Goal: a maximum zone-centre phonon frequency without LO shift of 835.5 cm⁻¹, within 20.0 cm⁻¹, among 10 crystals of space group Cm. Method: PET-OMat-S+D3(BJ) in UPET, applied to one candidate after another.

The mean nearest-neighbour distance of every candidate is known from earlier calculations. Here they are.

| candidate | mean nearest-neighbour distance (Å) |
|---|---|
| Ga2TeSe | 2.510 |
| Ti2NbVO8 | 1.885 |
| ZrTi2VO8 | 1.876 |
| Mo2TeS3 | 2.449 |
| Ga2Sb2Te3S3 | 2.479 |
| Sn4Se3S5 | 2.621 |
| Al2AsP | 2.384 |
| Cd5HgTe3Se3 | 2.696 |
| Ga2In2Se3S | 2.529 |
| Al2InSb2As | 2.567 |

We know something from earlier results. In crystals of space group Cm, the maximum zone-centre phonon frequency without LO shift is mostly lower when the mean nearest-neighbour distance is larger. The search uses this. The first candidate is Ga2TeSe. Its maximum zone-centre phonon frequency without LO shift comes out as 287.0 cm⁻¹. We are below the target. We pick a crystal with a smaller mean nearest-neighbour distance. That is ZrTi2VO8, with 1.876 Å, and it gives 847.6 cm⁻¹. This crystal is the one sought. The search took two runs.